**Screening crystals that contain beryllium by density**

Goal: a density of 2.58 g/cm³, within 0.20 g/cm³, among 11 crystals that contain beryllium. Method: rev-vdW-DF2 in VASP, applied to one candidate after another.

For each candidate, the mean atomic mass is already known:

| candidate | structure | mean atomic mass (u) |
|---|---|---|
| BeAu2SiC2 | P-6m2 | 75.84 |
| BePbSeS | P-6m2 | 81.81 |
| BeS | wurtzite | 20.54 |
| BePbTeS | R3m | 93.97 |
| BeSiP2 | P-6m2 | 24.76 |
| La2BeSb2Te | P-6m2 | 109.66 |
| BeFeCo2 | Heusler | 45.68 |
| MnBeSbCl | Cm | 55.29 |
| BeSe | wurtzite | 43.99 |
| BeBrCl | Ima2 | 41.46 |
| BePbSeS | P6_3mc | 81.81 |

Earlier results for crystals that contain beryllium show a trend. Those with a higher mean atomic mass mostly have a higher density. We use this to guide the choice.

Starting with BePbTeS, we obtain 6.75 g/cm³.

We are above the target. We pick a crystal with a lower mean atomic mass. That is BeBrCl, with 41.46 u, and it gives 2.86 g/cm³.

Above the target, so we move to a lower mean atomic mass. BeSiP2 (24.76 u) yields 2.49 g/cm³.

This is the crystal we wanted. No further candidates are needed.